### Tuning the band gap of GaN (wurtzite) by biaxial strain in the (0001) plane

The question is at what biaxial strain in the (0001) plane the band gap of GaN (wurtzite) reaches 1.80 eV, to within 0.01 eV. It is answered by calculations with AM05 in ABINIT 10.8.3. Before these calculations, all structures were relaxed with PBEsol. Runs can only be done at -1.5, -0.75, 0, +0.75 and +1.5 %. Nothing in between is available.

We begin at 0 %, which gives 1.96 eV. That is too high, and one run does not show which way to go, so a second run is made at -0.75 %. It gives 1.99 eV. That step made things worse, and the next run goes the other way, to +0.75 %. Result: 1.90 eV. The last step went the right way but not far enough, so the next run is at +1.5 %, further on. It gives 1.80 eV. Inside the tolerance, so no further runs are needed. Four runs in all.